### Locating a target maximum gap near the Fermi level within indium-doped crystals that contain silicon

The maximum gap near the Fermi level of 13 indium-doped crystals that contain silicon is computed candidate by candidate at the PBEsol level in VASP until a value of 0.402 eV within 0.100 eV is obtained.

The change in volume per atom of each candidate, as known from earlier calculations, is listed in the following table.

```json
[
  {"candidate": "Mg2SiO4", "crystal structure": "spinel", "defect": "In-doped, cell of 28 atoms", "change in volume (%)": 6.35},
  {"candidate": "ScTaSi2O8", "crystal structure": "I-4m2", "defect": "In-doped, cell of 36 atoms", "change in volume (%)": 5.13},
  {"candidate": "KAlSiO4", "crystal structure": "P31c", "defect": "In-doped, cell of 42 atoms", "change in volume (%)": 4.45},
  {"candidate": "Al2SiO5", "crystal structure": "Pnma", "defect": "In-doped, cell of 32 atoms", "change in volume (%)": 2.61},
  {"candidate": "LaNbSi2O8", "crystal structure": "I-4m2", "defect": "In-doped, cell of 36 atoms", "change in volume (%)": 3.52},
  {"candidate": "ZnBeSi2As4", "crystal structure": "I-4", "defect": "In-doped, cell of 32 atoms", "change in volume (%)": 1.40},
  {"candidate": "Si2GeN4", "crystal structure": "Cc", "defect": "In-doped, cell of 28 atoms", "change in volume (%)": 3.33},
  {"candidate": "ZnCdSiO4", "crystal structure": "I2_12_12_1", "defect": "In-doped, cell of 28 atoms", "change in volume (%)": 4.70},
  {"candidate": "Si4GeC5", "crystal structure": "P3m1", "defect": "In-doped, cell of 40 atoms", "change in volume (%)": 1.65},
  {"candidate": "Zn2SiO4", "crystal structure": "I-42d", "defect": "In-doped, cell of 28 atoms", "change in volume (%)": 4.92},
  {"candidate": "Mg2SiGeN4", "crystal structure": "Pc", "defect": "In-doped, cell of 32 atoms", "change in volume (%)": 2.76},
  {"candidate": "Si3N4", "crystal structure": "P6_3/m", "defect": "In-doped, cell of 28 atoms", "change in volume (%)": 4.80},
  {"candidate": "Cu2HgSiS4", "crystal structure": "Pmn2_1", "defect": "In-doped, cell of 32 atoms", "change in volume (%)": 0.84}
]
```

The choice of candidates is guided by earlier results for indium-doped crystals that contain silicon, in which those with a larger change in volume per atom mostly show a larger maximum gap near the Fermi level.

Calculation of the first candidate, In-doped KAlSiO4, gives 3.976 eV. The result lies above the target, and the next candidate is therefore In-doped Cu2HgSiS4, whose change in volume per atom is smaller at 0.84 %. A value of 0.301 eV is obtained. From a straight line through the two most recent results, a change in volume per atom of about 0.94 % is expected to meet the target. In-doped ZnBeSi2As4 (1.40 %) comes closest among those left and gives 1.033 eV. The search was concluded without a match. Based on the results obtained and the selection rule applied, the sought crystal is expected to have a change in volume per atom between 0.84 % and 1.40 %, but no untried candidate falls within this interval. The closest result, 0.301 eV, was obtained for In-doped Cu2HgSiS4.